### TaVO5 (Pmn2_1): adjusting biaxial strain in the (010) plane to reach a chosen density

We want to find the biaxial strain in the (010) plane at which the density of TaVO5 (Pmn2_1) reaches 5.71 g/cm³, within 0.01 g/cm³. To answer this, we run calculations with PET-OMAD-S+D3(BJ) in UPET. For this question, the available settings are -0.8, 0, +0.8 and +1.6 %, and we cannot compute any values in between.

We start at 0 % and obtain 5.82 g/cm³.

The current value is too high, and stretching a crystal usually lowers its density. The next setting is therefore +1.6 %. It returns 5.71 g/cm³.

Since the value is within the tolerance, the search ends.